### AlGa4P5 (R3m): adjusting the biaxial strain in the (0001) plane to match a given band gap

Let us find the biaxial strain in the (0001) plane at which AlGa4P5 (R3m) reaches a band gap of 1.223 eV, to within 0.020 eV. We try settings one at a time, calculating each with CP2K at the LDA level. The available settings are limited to -2.25, -1.5, -0.75 and 0 %.

As a starting point we take 0 %, which gives 1.432 eV. We began at one end of the range and got a value above the target. The search can only continue in one direction now. Trying −0.75 % gives 1.362 eV. The last two runs define a straight line that meets the target at around −2.24 %. At −2.25 %, the closest setting, we get 1.162 eV. A straight line through the last two runs reaches the target at about −1.79 %. The nearest available setting is −1.5 %, and it gives 1.270 eV. The search ends without a match. The target of 1.223 eV falls between −2.25 % and −1.5 %, two neighbouring settings, and neither is close enough. The better of them is −1.5 %, at 1.270 eV. A straight line between their results crosses the target at about −1.83 %.